## Searching crystals of space group P-3m1 for a target refractive index

One candidate at a time, PBEsol calculations in VASP give the refractive index of 13 crystals of space group P-3m1, with the aim of reaching 1.93 within 0.03.

The following table lists the minimum direct gap of each candidate, taken from earlier calculations.

```json
[
  {"candidate": "BaLi2S2", "minimum direct gap (eV)": 2.96},
  {"candidate": "La2SO2", "minimum direct gap (eV)": 3.17},
  {"candidate": "LaScO3", "minimum direct gap (eV)": 2.91},
  {"candidate": "K2BaS2", "minimum direct gap (eV)": 2.81},
  {"candidate": "Ca3ZrTi2O9", "minimum direct gap (eV)": 2.41},
  {"candidate": "Sr3SeO2", "minimum direct gap (eV)": 1.83},
  {"candidate": "YbYAl2O6", "minimum direct gap (eV)": 3.97},
  {"candidate": "BaMg2P2", "minimum direct gap (eV)": 1.70},
  {"candidate": "Cs3As2Cl9", "minimum direct gap (eV)": 2.41},
  {"candidate": "ScGaCu2O4", "minimum direct gap (eV)": 1.53},
  {"candidate": "Sc2O3", "minimum direct gap (eV)": 3.87},
  {"candidate": "Sr2MgS3", "minimum direct gap (eV)": 3.02},
  {"candidate": "Ce2ZrO6", "minimum direct gap (eV)": 1.88}
]
```

Since earlier results for crystals of space group P-3m1 show that those with a larger minimum direct gap mostly have a lower refractive index, the minimum direct gap of each candidate offered a guide to where its refractive index would lie.

Starting with Ca3ZrTi2O9, the calculation gives 2.35.

This is too high, so a crystal with a larger minimum direct gap is next: Sc2O3, whose minimum direct gap is 3.87 eV. It gives 2.28.

The result is too high. Turning to a larger minimum direct gap, the next candidate is YbYAl2O6 (3.97 eV), which gives 1.95.

This matches the target of 1.93, so the search stops with this crystal.